Using GLLB-SC in GPAW 26.7.0, the minimum direct gap is calculated for candidates from 13 crystals that contain germanium in turn until one lies within 0.20 eV of 3.30 eV. All structures had previously been relaxed with LDA. Known values of mean atomic mass for all candidates are listed here.

| candidate | structure | mean atomic mass (u) |
|---|---|---|
| Si5GeN8 | Pm | 23.22 |
| Mg2TiGeO6 | R3 | 26.51 |
| SiGeO4 | C2 | 27.45 |
| SiGe3 | P6_3mc | 61.49 |
| ZnGeN2 | Pna2_1 | 41.51 |
| Si2Ge3Sn | Imm2 | 65.46 |
| Ge3N4 | P31c | 39.13 |
| SiGeN2O | Cm | 28.95 |
| ZnGeAs2 | I-42d | 71.96 |
| ZrPtGe | half-Heusler | 119.64 |
| SiGeO4 | Pmn2_1 | 27.45 |
| Ge2TeS | Cm | 76.23 |
| GeO2 | P3_121 | 34.88 |

The candidates are crystals that contain germanium. For such crystals that contain germanium, earlier results link a higher mean atomic mass with a smaller minimum direct gap in most cases. The choice relies on this link. The first calculation, for Si2Ge3Sn, yields a minimum direct gap of 0.81 eV. The value falls short of the target, so the search moves to a lower mean atomic mass. Ge3N4, at 39.13 u, gives 4.10 eV. Fitting a straight line to the last two points gives a target mean atomic mass near 45.53 u. ZnGeN2, with 41.51 u, is the nearest candidate left and gives 3.18 eV. This crystal meets the target, which ends the search.